Here the search runs over 13 crystals with the cubic perovskite structure that contain oxygen, seeking a lattice parameter a of 3.9372 Å within 0.0200 Å. We compute one candidate at a time, with PBE in VASP. The mean atomic mass is already known for every candidate and is listed below.

| candidate | mean atomic mass (u) |
|---|---|
| SrPbO3 | 68.56 |
| BaPbO3 | 78.51 |
| BaGeO3 | 51.59 |
| RbTaO3 | 62.88 |
| BiFeO3 | 62.56 |
| TiSnO3 | 42.91 |
| LaLuO3 | 72.38 |
| SrRuO3 | 47.34 |
| CaVO3 | 27.80 |
| SrHfO3 | 62.82 |
| BaNbO3 | 55.65 |
| PbTiO3 | 60.61 |
| LiTaO3 | 47.18 |

In earlier results for crystals with the cubic perovskite structure that contain oxygen, candidates with a higher mean atomic mass have mostly had a larger lattice parameter a, which points the search in a useful direction.

The first candidate is RbTaO3, with a lattice parameter a of 4.0694 Å. That is too high, so next we take a crystal with a lower mean atomic mass: BaNbO3, whose mean atomic mass is 55.65 u. It gives 4.1190 Å. This is a step in the wrong direction: BaNbO3 departs from the target despite the rule of thumb. So the mean atomic mass does not decide everything, and we carry on. To bring the value down, we pick TiSnO3, whose mean atomic mass of 42.91 u is lower. This yields 3.9470 Å. Since the result lies within the tolerance, this is the crystal sought and no further candidates need checking.